Using PBEsol in GPAW 26.7.0, we calculate the transverse speed of sound of 12 crystals of space group I-42m one at a time until one lies within 0.1 km/s of 2.0 km/s.

Previous calculations provide the volume per atom of each candidate. The table lists them.

```
candidate,volume per atom (Å³)
AlCd2AgS4,22.63
AlCd2CuTe4,30.17
K2GaInSe4,26.57
Mg2AlCuS4,20.28
Mg2ScCuS4,21.48
AlCd2AuTe4,31.58
Si7Sn,21.58
AlCd2AgTe4,31.78
GaInTl2Se4,26.14
Cs2HgSnTe4,37.95
K2AlInTe4,32.11
Zn2AlAgS4,19.98
```

Within crystals of space group I-42m, earlier results show that the transverse speed of sound is mostly lower when the volume per atom is larger. Candidates are chosen with this in mind.

For Cs2HgSnTe4, the first candidate, the calculation gives 1.1 km/s. The value is too low. AlCd2AuTe4, with a smaller volume per atom of 31.58 Å³, comes next and gives 1.6 km/s. The last two results, joined by a straight line, point to a volume per atom near 26.48 Å³. Running K2GaInSe4, whose volume per atom of 26.57 Å³ is the nearest among those left, gives 1.8 km/s. A straight line through the last two results puts the target at a volume per atom of about 21.56 Å³. Of those left, Si7Sn comes nearest (21.58 Å³), and it gives 4.2 km/s. Drawing a straight line through the last two results gives a volume per atom of about 26.15 Å³ for the target. Next, then, is GaInTl2Se4 (26.14 Å³), with 1.4 km/s. Since the value is below the target, the next choice is AlCd2AgS4, whose volume per atom is smaller at 22.63 Å³. The result is 2.1 km/s. This crystal is the one that was looked for, and the search ends.